Which of 8 crystals that contain indium has a band gap of 1.07 eV, within 0.09 eV? The band gap is calculated for one candidate at a time with PBE0 in VASP 6.6.1. All structures were taken from an earlier relaxation with r2SCAN. The table lists the known mean atomic mass of every candidate.

| candidate | structure | mean atomic mass (u) |
|---|---|---|
| Al3InN4 | Cm | 31.47 |
| ScAl4Ga2InP8 | Pm | 40.93 |
| In5BN6 | P31m | 55.75 |
| YSc4In3N8 | Pm | 45.33 |
| Ga3InCd2S8 | C2 | 57.52 |
| AlIn4Sb3P2 | Imm2 | 91.35 |
| GaInAu2S4 | I-42m | 88.34 |
| InAlN2 | Pca2_1 | 42.45 |

Earlier results for crystals that contain indium show that those with a higher mean atomic mass mostly have a smaller band gap. This guides the choice.

The first calculation, for YSc4In3N8, gives a band gap of 2.77 eV. Since the value exceeds the target, we pick GaInAu2S4, with a higher mean atomic mass of 88.34 u. Its result is 1.11 eV. That matches the target of 1.07 eV, and the search among the crystals stops here.